The question addressed was at what biaxial strain in the (0001) plane the density of BN (P-6m2) would be 2.256 g/cm³, with a tolerance of 0.010 g/cm³. It was answered by a series of LDA calculations in GPAW. Runs were possible only at the following settings: -3, -1.5, 0, +1.5 and +3 %.

At −3 %, the initial calculation yielded 2.545 g/cm³. The current value was too high, and because stretching a crystal usually lowers its density, the search turned to the side this implied. At 0 % the result was 2.395 g/cm³. Drawing a straight line through the two most recent results gave an estimate of about +2.8 %. At +3 %, the nearest setting available, the value was 2.262 g/cm³. As this was within the tolerance, the search stopped at that point.

The table below lists each of these runs in the order in which it was performed.

| strain (%) | density (g/cm³) |
|---|---|
| −3 | 2.545 |
| 0 | 2.395 |
| 3 | 2.262 |